Among 8 crystals that contain bromine, the one with an effective electron mass of 0.336 mₑ, within 0.004 mₑ, was sought by calculating one candidate after another with PBE in SIESTA 5.4.2. The following table gathers the band gap of the candidates, taken from earlier calculations.

```
candidate               band gap (eV)
Cs2AlInBrCl5 (I4mm)             2.594
Ca4BrClF6 (Pm)                  5.024
Cs2Pb2Br3Cl3 (P-4m2)            1.974
Cs2AlInBr2Cl4 (I4/mmm)          2.409
Cs3K3Br2O2 (Fmmm)               0.484
K2TeBr6 (Fm-3m)                 1.821
Cs3Na3Br2O2 (Fmmm)              0.959
Cs2SnI4Br2 (Imm2)               0.441
```

The choice of candidates was guided by a trend seen earlier for crystals that contain bromine: where the band gap is larger, the effective electron mass is mostly larger as well.

1. The first candidate is Ca4BrClF6, whose effective electron mass comes out as 0.558 mₑ.
2. The value is too high, which points to a crystal with a smaller band gap, and K2TeBr6, whose band gap is 1.821 eV, yields 0.401 mₑ.
3. From a straight line through the last two results, the target should lie at a band gap of about 0.495 eV. Among the remaining crystals, Cs3K3Br2O2, at 0.484 eV, is closest and gives 0.336 mₑ.

The value is close enough to 0.336 mₑ to identify this crystal as the one sought, after three runs.